At what share of Si replaced by Sn does the density of Si3GeO8 (Pmmm) reach 4.696 g/cm³ within 0.090 g/cm³? Runs with SevenNet-0 in SevenNet 0.13.0 settle this. Calculations are available only at 0, 33.3, 66.7 and 100 %, so the answer must be chosen from these settings.

In the first run, at 100 %, the value obtained is 6.472 g/cm³. A value above the target at the extreme first setting leaves only the settings on one side. Of these, 66.7 % comes next and yields 6.033 g/cm³. Still short of the target, the search continues in the same direction at 33.3 %, which yields 5.388 g/cm³. Moving on in the same direction to 0 % gives 4.665 g/cm³, since the previous step had not gone far enough. The target of 4.696 g/cm³ is thereby reached within the tolerance, after four runs in total. By interpolation, a value of precisely 4.696 g/cm³ is expected near 1.4 %.

The following table summarizes every run in the sequence in which it was carried out.

| share replaced (%) | density (g/cm³) |
|---|---|
| 100 | 6.472 |
| 66.7 | 6.033 |
| 33.3 | 5.388 |
| 0 | 4.665 |